We search 10 single layers that contain sulfur for an electron affinity of 4.434 eV, within 0.070 eV. Each candidate needs its own calculation. These use r2SCAN in the unnamed plane-wave code. Earlier calculations give the band gap of every candidate. These values are listed below.

\begin{tabular}{lr}
\hline
candidate & band gap (eV) \\
\hline
Ta2PdS5 & 0.2 \\
BiSbTeS2 & 1.4 \\
Hf3SeS5 & 1.4 \\
Al6Se5S & 2.3 \\
ZnGa2S4 & 1.7 \\
HfSnS4 & 0.7 \\
Zr2PtSe3S3 & 1.1 \\
SnS2 & 2.0 \\
MnPS3 & 0.9 \\
BaBiS2F & 1.3 \\
\hline
\end{tabular}

For single layers that contain sulfur, earlier results link two properties. A larger band gap mostly comes with a smaller electron affinity. We pick candidates with this in mind. The first calculation is for HfSnS4. It gives 6.225 eV. The last result is too high. We therefore try Al6Se5S, whose band gap of 2.3 eV is larger. This gives 3.786 eV. Draw a straight line through the last two points. It meets the target at a band gap of about 1.9 eV. We take SnS2, with 2.0 eV, which gives 5.166 eV. Look at the range of band gap that the search points to. It runs from 2.0 eV to 2.3 eV. This range follows from the results so far and from the rule that guided the search. None of the remaining candidates lies in it. Of all crystals tried in the three runs, Al6Se5S came nearest, at 3.786 eV. So the search ends without finding the wanted crystal.